# Selecting a crystal from crystals that contain hafnium by its density

Which of 12 crystals that contain hafnium has a density of 5.9 g/cm³, within 0.3 g/cm³? I calculate the density with MACE-MPA-0 in MACE, one candidate at a time.

The mean atomic mass of all candidates is known beforehand. It is given in the following table.

| candidate | structure | mean atomic mass (u) |
|---|---|---|
| SrCaHf2O6 | Pmm2 | 58 |
| HfTiMo2N2 | Pm | 74 |
| MgHfFe2Re2 | Pm | 114 |
| HfGe | Cmcm | 126 |
| SrHf2SnO6 | Pmm2 | 66 |
| Hf2Co3Si3Ge | Amm2 | 77 |
| ZrHfSiSnS8 | Pmmm | 56 |
| Hf3TaNbMn | R3m | 144 |
| ZrHf2MoN4 | P3m1 | 75 |
| SrSc2HfO6 | R32 | 45 |
| HfTi2NbO8 | Imm2 | 41 |
| SrCaHf4Sn2O12 | I4/mmm | 64 |

I choose the next candidate using a trend seen earlier for crystals that contain hafnium: where the mean atomic mass is higher, the density is mostly higher as well.

For Hf3TaNbMn, the first candidate, the density comes out as 12.5 g/cm³. The result is above the target. Next is SrHf2SnO6, with a lower mean atomic mass of 66 u, which gives 7.6 g/cm³. That is too high, so I take a crystal with a lower mean atomic mass next: SrSc2HfO6, whose mean atomic mass is 45 u. It gives 5.8 g/cm³. The result lies within the tolerance, so this crystal is the one sought.